Target: a density of 10.32 g/cm³ for HfO2 (Pca2_1), within 0.01 g/cm³. Variable: strain along [100] under uniaxial stress. Method: PBE in VASP. The set of possible settings is fixed. It consists of -0.5, 0, +0.5 and +1 %.

The search begins at 0 %, with a result of 10.35 g/cm³. Because stretching a crystal usually lowers its density and the current value is too high, the next setting to try is +0.5 %. This yields 10.32 g/cm³. The result is close enough to the target 10.32 g/cm³. No further run is needed.